Among 13 crystals that contain indium, we searched for one with a Young's modulus of 73.7 GPa, within 5.0 GPa, calculating the Young's modulus with MACE-MPA-0 in MACE for one candidate at a time.

For each candidate, the mean nearest-neighbour distance had been obtained in earlier calculations. These values are shown below.

```
candidate   structure  mean nearest-neighbour distance (Å)
AlInSe3          R-3c                                 2.58
Ga2In2SbP3       Cmm2                                 2.50
ScInGe2O7          C2                                 1.83
YInS2             R3m                                 2.86
In2CO          P4/mmm                                 2.31
Eu2Al3In         R-3m                                 3.08
AlIn2As2P          Cm                                 2.48
MgInAu2Sn       P-6m2                                 2.81
In2SbP            R3m                                 2.65
Ce2InCoAg      Pmc2_1                                 2.73
La2ScInO6      P2_1/c                                 2.18
LuAl2InO6          R3                                 1.95
MgGaInO4         Imma                                 2.04
```

Among crystals that contain indium, a larger mean nearest-neighbour distance had mostly gone with a lower Young's modulus in earlier results, and this was used to select the next candidate.

The first candidate was Ce2InCoAg, with a calculated Young's modulus of 58.5 GPa. As the result was too low, AlInSe3 followed, with a smaller mean nearest-neighbour distance of 2.58 Å. It gave 33.3 GPa. The calculation for AlInSe3 departed from the rule of thumb and moved the result away from the target, showing that more than the mean nearest-neighbour distance mattered. We continued the search. Since the value fell short of the target, the next candidate was chosen with a smaller mean nearest-neighbour distance. The calculation for In2CO (2.31 Å) yielded 146.2 GPa. From a straight line through the two latest results, the target was expected near a mean nearest-neighbour distance of 2.48 Å. We therefore calculated AlIn2As2P, with 2.48 Å, and obtained 72.5 GPa. This crystal was accordingly the one sought, and no further candidates were examined after four runs.